A crystal with the wanted minimum optical phonon frequency, picked from crystals of the Cu3Au type that contain platinum

Looking for a minimum optical phonon frequency of 106.2 cm⁻¹ within 1.0 cm⁻¹ among 9 crystals of the Cu3Au type that contain platinum, calculating one candidate at a time with LDA in the unnamed code.

The table below gives the volume per atom of each candidate, taken from earlier calculations.

```
candidate	volume per atom (Å³)
AlPt3	14.256
ThPt3	17.916
FePt3	14.003
GaPt3	14.421
CrPt3	14.075
TaPt3	15.145
NiPt3	13.691
NbPt3	15.147
TiPt3	14.525
```

Earlier work on crystals of the Cu3Au type that contain platinum suggests a rule of thumb: where the volume per atom is larger, the minimum optical phonon frequency is mostly lower. We follow it here.

1. Run 1 is CrPt3, and the minimum optical phonon frequency comes out as 125.7 cm⁻¹.
2. The last result is above the target, so the search moves to a larger volume per atom. TaPt3, with 15.145 Å³, gives 106.3 cm⁻¹.

That matches 106.2 cm⁻¹ within the tolerance, so this is our crystal.